# Setting the biaxial strain in the (110) plane to match a wanted density for SiGeO4 (I-4)

The question here is at which biaxial strain in the (110) plane the density of SiGeO4 (I-4) reaches 2.92 g/cm³, within 0.01 g/cm³. We answer it with r2SCAN calculations in VASP. Only the following settings are available for runs: -2.4, -1.2, 0, +1.2 and +2.4 %.

We start at 0 % and get 2.97 g/cm³.

The current result is too high. It is known that stretching a crystal usually lowers its density, so the search continues with +2.4 %. This gives 2.87 g/cm³.

A straight line through the last two runs reaches the target at about +1.2 %. The nearest available setting is +1.2 %, which gives 2.92 g/cm³.

The result falls within the tolerance, which completes the search.

The runs described above are collected below in the order they were made.

```
strain (%)  density (g/cm³)
0                      2.97
2.4                    2.87
1.2                    2.92
```